Target: lattice parameter c of KScHf2O6 (Amm2) equal to 5.80 Å, tolerance 0.01 Å. Variable: pressure. Method: PBE. Program: VASP. Runs are available only at the following settings: 0, 2.5, 5, 7.5 and 10 GPa.

First run: setting 0 GPa, result 5.99 Å.
As pressure usually shortens the lattice parameters, a value that is too high indicates on which side to continue. The next run uses 5 GPa and yields 5.89 Å.
From a linear estimate the target lies at about 9.5 GPa. At 10 GPa, the nearest available setting, the value is 5.80 Å.
This value lies within the tolerance around the target of 5.80 Å, so the search stops here.